Calculations with PBEsol in VASP determine at which pressure the change in volume per atom of GaSb (zinc blende) reaches -3.5 % within 0.2 %. The accessible settings are limited to 1, 2, 3 and 4 GPa.

Starting at 3 GPa, the result is -5.0 %. The value is too low. Since a single run gives no direction, a second run follows at 2 GPa, giving -3.5 %. The result matches the target of -3.5 % within tolerance, and no further runs are needed.